Matching a target volume per atom among crystals of space group Imm2 that contain arsenic

This search looked for a crystal among 10 crystals of space group Imm2 that contain arsenic whose volume per atom came to 27.488 Å³ within 0.400 Å³, calculating each candidate in turn with r2SCAN in VASP.

Each candidate was listed with its mean atomic mass, which was known beforehand.

| candidate | mean atomic mass (u) |
|---|---|
| Al3SbAsP | 51.43 |
| GaIn2As3 | 87.35 |
| AlIn4As5 | 86.09 |
| Al2BAsP2 | 33.61 |
| Al3As2N | 40.80 |
| B3As2N | 32.71 |
| In3As2P | 87.55 |
| Ga3As2N | 62.17 |
| Ga3SbAs2 | 80.13 |
| In3As2N | 84.72 |

For crystals of space group Imm2 that contain arsenic, earlier results showed that the volume per atom was mostly larger where the mean atomic mass was higher. The search made use of this.

The first candidate was Ga3As2N, with a volume per atom of 18.348 Å³. This was too low, so a crystal with a higher mean atomic mass came next: In3As2P, with 87.55 u. It gave 27.538 Å³. This crystal met the tolerance, and the search stopped after two runs.